### Selecting from tantalum vacancies a crystal of given defect formation energy

This section follows a search among 15 tantalum vacancies for a defect formation energy of 2.0 eV, within 0.1 eV, in which the candidates are calculated one at a time with MACE-MPA-0 in MACE.

Previous calculations have already established the outward shift of the neighbours of the candidates, and these values are listed here.

| candidate | crystal structure | defect | mean outward shift of neighbours (Å) |
|---|---|---|---|
| TiTaWC3 | Amm2 | Ta vacancy (site 1 of 2), cell of 23 atoms | 0.03 |
| TaNbCo4 | F-43m | Ta vacancy, cell of 23 atoms | -0.05 |
| TaV2 | cubic Laves | Ta vacancy, cell of 23 atoms | 0.03 |
| Ta3NbSiC3 | Immm | Ta vacancy (next to 5 C and 1 Si), cell of 31 atoms | -0.49 |
| TaRu3 | Cu3Au type | Ta vacancy, cell of 31 atoms | -0.08 |
| HfTa3C4 | Pm-3m | Ta vacancy, cell of 31 atoms | 0.06 |
| Ta2Ag | Cmmm | Ta vacancy (14-fold site), cell of 35 atoms | -0.05 |
| HfTa4C5 | C2/m | Ta vacancy (site 2 of 2), cell of 29 atoms | 0.08 |
| TaNb2N3 | P-6m2 | Ta vacancy, cell of 23 atoms | 0.06 |
| Ta2WMoC4 | Amm2 | Ta vacancy (site 1 of 2), cell of 23 atoms | 0.09 |
| HfTa2C3 | P-3m1 | Ta vacancy, cell of 23 atoms | 0.07 |
| ZrTaC2 | R-3m | Ta vacancy, cell of 27 atoms | 0.11 |
| TiTaRu2 | Heusler | Ta vacancy, cell of 31 atoms | 0.03 |
| HfTaNbC3 | P3m1 | Ta vacancy, cell of 23 atoms | 0.07 |
| Ta4C3 | R3m | Ta vacancy (site 2 of 4), cell of 27 atoms | 0.00 |

Among tantalum vacancies, a larger outward shift of the neighbours has mostly gone together with a higher defect formation energy in earlier results. The search makes use of this tendency.

We begin with the Ta vacancy in TaNb2N3, for which the calculation gives 2.4 eV. To bring the result down, a crystal with a smaller outward shift of the neighbours is chosen, namely the Ta vacancy in TiTaWC3 at 0.03 Å, and it yields 5.0 eV. The result for the Ta vacancy in TiTaWC3 departs from the target, against the rule of thumb, which makes clear that the outward shift of the neighbours is not all that counts. The search proceeds nonetheless. Since the result exceeds the target, we turn to a smaller outward shift of the neighbours and take the Ta vacancy in TaRu3, with -0.08 Å, which gives 4.4 eV. The value is above the target, and the next candidate is therefore the Ta vacancy in Ta3NbSiC3, whose outward shift of the neighbours of -0.49 Å is smaller. Its result is 2.0 eV. This is the crystal that was sought, and the search ends here.